## Exercise: screening films with (11-20) faces by electron affinity

Calculations with PBE+D3 in VASP 6.6.1, one candidate at a time, are used to find which of 16 films with (11-20) faces has an electron affinity of 4.60 eV, within 0.10 eV. The crystal structures used here had been relaxed beforehand with PBEsol. From earlier calculations we already know the band gap of every candidate. These values are collected in the following table.

| candidate | crystal structure | film | band gap (eV) |
|---|---|---|---|
| AlGaPN(11-20) | P3m1 | 8.7 Å | 0.839 |
| AlN(11-20) | wurtzite | 9.3 Å | 2.985 |
| Al2O3(11-20) | R3m | 9.0 Å | 3.361 |
| AlBP2(11-20) | R3m | 8.8 Å | 0.448 |
| Ga2AsN(11-20) | R3m | 7.1 Å | 0.528 |
| KCaCO3F(11-20) | P-6m2 | 12.7 Å | 4.055 |
| K5Br2Cl3(11-20) | R-3m | 9.0 Å | 4.125 |
| CaSb2O6(11-20) | P-31m | 5.3 Å | 1.872 |
| SrClF(11-20) | P6_3/mmc | 8.2 Å | 5.297 |
| MgZnO2(11-20) | P3m1 | 9.8 Å | 2.110 |
| ZnGeN2(11-20) | R3m | 9.5 Å | 0.301 |
| Zn2CdTe2Se(11-20) | P3m1 | 8.5 Å | 1.651 |
| GaAlAs2(11-20) | R3m | 12.1 Å | 0.929 |
| MgZnHgTe3(11-20) | P3m1 | 9.0 Å | 1.455 |
| GaInSbAs(11-20) | P3m1 | 8.6 Å | 0.995 |
| Al3As2P(11-20) | P3m1 | 9.9 Å | 0.818 |

For films with (11-20) faces, earlier results suggest that the electron affinity tends to be smaller when the band gap is larger. We let this guide the search. Our first choice is KCaCO3F(11-20), which gives 1.72 eV. We are below the target, so we move to AlBP2(11-20), with a smaller band gap of 0.448 eV. Its result is 4.63 eV. We have found the crystal we were looking for, which ends the search.